Matching a target effective hole mass across crystals that contain strontium

Among 12 crystals that contain strontium, we look for an effective hole mass of 0.24 mₑ, within 0.05 mₑ. One candidate at a time, revTPSS calculations in VASP give the effective hole mass. The following table gives the band gap of the candidates, taken from earlier calculations.

| candidate | structure | band gap (eV) |
|---|---|---|
| Sr2ZrTiO6 | P4/mmm | 1.9 |
| BaSrZr2O6 | R3m | 3.3 |
| Sr2NbSbO6 | I4/m | 0.9 |
| SrTiO3 | cubic perovskite | 1.9 |
| Sr2ScNbO6 | I4/m | 3.0 |
| Sr2NbBiO6 | I4/m | 2.0 |
| SrS | rock salt | 2.5 |
| Sr2SiO4 | I4/mmm | 4.2 |
| Sr3SbAs | Pm-3m | 0.3 |
| BaSrZnTeO6 | F-43m | 1.1 |
| SrCaMg4Sb4 | C2/m | 0.9 |
| Sr2PbO4 | I4/mmm | 1.4 |

For crystals that contain strontium, earlier results link a larger band gap to a larger effective hole mass in most cases, and we pick candidates accordingly.

For BaSrZr2O6, the first candidate, we get 1.23 mₑ.

We need a lower result, so we take Sr2PbO4, with a smaller band gap of 1.4 eV. The calculation gives 1.43 mₑ.

The result for Sr2PbO4 runs against the rule of thumb, so other factors besides the band gap play a part. We need a lower result, so we take Sr3SbAs, with a smaller band gap of 0.3 eV. The calculation gives 0.10 mₑ.

This is too low, so we move to a crystal with a larger band gap: Sr2NbSbO6, with 0.9 eV. It gives 0.28 mₑ.

This crystal matches the target of 0.24 mₑ, and the search ends.